For Ti2NiWSi4 (Pm), the biaxial strain in the (100) plane is varied until the volume per atom reaches 13.417 Å³, within 0.020 Å³. Each value comes from MACE-MPA-0 in MACE 0.3.16. Runs are restricted to -3, -2, -1 and 0 %, and no other settings can be requested.

Starting at 0 %, the result is 13.846 Å³.

So far the result is too high. It is known that stretching a crystal usually gives it more volume, so −1 % is the next setting to try. It gives 13.695 Å³.

The last two runs, joined by a straight line, point to about −2.8 %. The closest setting we can use is −3 %, giving 13.408 Å³.

That is close enough to the target of 13.417 Å³, and no further runs are needed.